Which of the 12 crystals that contain niobium has a bulk modulus of 343.12 GPa, to within 9.00 GPa? Calculations with PET-OMAD-S in UPET 0.3.1 answer this, taking one candidate at a time. The formation energy of each candidate is known from earlier calculations and is listed below.

```
candidate          formation energy (eV/atom)
TiNbCu6 (Pmm2)                        -0.0208
TaNb3 (Fm-3m)                          0.0042
TaNb (P4/mmm)                          0.0013
TaNb2WC4 (R3m)                        -0.4420
NbW2CN2 (Amm2)                        -0.5239
Ti2Ta2NbSi5 (R3m)                     -0.3118
NbWSi4 (P4/mmm)                       -0.5085
ZrNbCN (P4mm)                         -1.2115
NbGaGeC (R3m)                          0.2850
Nb3MoN4 (Pm-3m)                       -0.9480
Nb2Ge2SnC (I-4m2)                      0.2347
NbVC (P3m1)                           -0.4911
```

In earlier results for crystals that contain niobium, the bulk modulus mostly falls as the formation energy rises: a higher formation energy goes with a lower bulk modulus. The candidates are chosen accordingly.

Starting with TaNb, the calculated bulk modulus is 161.20 GPa. Since the value lies below the target, Nb3MoN4 is chosen for its lower formation energy of -0.9480 eV/atom. It yields 338.90 GPa. With this result the crystal matches the target of 343.12 GPa within the tolerance, and the search stops.